The task is to determine the pressure that brings the maximum zone-centre phonon frequency without LO shift of NaLi2F3 (Immm) to 430.97 cm⁻¹, allowing a deviation of 2.00 cm⁻¹. Each run is a PBEsol calculation in the unnamed plane-wave code. Consider only 0, 1.5, 3, 4.5 and 6 GPa, since runs at any other setting are not possible here.

The run at 6 GPa returns 476.81 cm⁻¹. At the outermost setting the value is too high. The remaining candidates all lie on one side, and the next is 4.5 GPa. This run gives 465.99 cm⁻¹. From the last two runs, a linear estimate gives -0.4 GPa. The run at the nearest setting, 0 GPa, yields 430.30 cm⁻¹. The tolerance is satisfied, and the search is complete.